The task is to find the pressure at which B2SbAs (P-4m2) has a lattice thermal conductivity at 300 K of 285.1 W/(m K), to within 4.0 W/(m K), using calculations with PET-OMat-S in UPET. The calculations in this exercise can only be run at the following settings: 0, 4, 8 and 12 GPa.

At 0 GPa, where we start, the calculation gives 252.8 W/(m K). Run one took an extreme setting and fell short. Settings on one side are all that is left. Trying 4 GPa gives 283.2 W/(m K). At 4 GPa the result of 283.2 W/(m K) lies within the tolerance, and after two runs the search is complete.